We want to know at which strain along [010] under uniaxial stress the transverse strain of Si2N2O (Cmc2_1) comes to 0.158 %, allowing 0.040 % either way. PBE calculations in VASP will tell us. The available runs cover -2.4, -1.2, +1.2 and +2.4 %, and no other settings.

Starting at -2.4 %, we obtain 0.343 %. So far the value is too high. Since a crystal that is stretched in one direction usually shrinks across it, the next run uses +1.2 %, which gives -0.210 %. A linear estimate based on the last two runs points to about -1.2 %. We take the nearest available setting, -1.2 %, which gives 0.180 %. This lies within the tolerance of the target, so no further runs are needed.